**Searching among crystals of three elements for a target density**

We want a crystal with a density of 11.5 g/cm³, within 0.3 g/cm³, from a list of 12 crystals of three elements. Method: PBEsol, program: Quantum ESPRESSO 7.5, one candidate per run. We already have the mean atomic mass for all candidates, listed here:

```
candidate,mean atomic mass (u)
Ag2AuSb (P-6m2),133.6
Sc2NiPd (Heusler),63.8
Cu4SeO (P-43m),58.2
FeCoB2 (Pmn2_1),34.1
Al7InAs8 (P-3m1),56.4
Au8SO3 (P-42m),138.0
LiCdCu2 (P6_3/mmc),61.6
Ta3NbC2 (P2/m),110.0
BaNiO3 (P6_3mc),48.8
Cd2SeS (P-6m2),84.0
RbScO2 (R-3m),40.6
Cu2PdSn (F-43m),88.1
```

Among crystals of three elements, a higher mean atomic mass mostly goes with a higher density in earlier results. We use that to guide the choice.

The first run is Al7InAs8, giving 5.0 g/cm³. That falls short. Trying a higher mean atomic mass with Ag2AuSb (133.6 u) gives 11.6 g/cm³. Good enough. Ag2AuSb comes out at 11.6 g/cm³, so we stop here after two runs.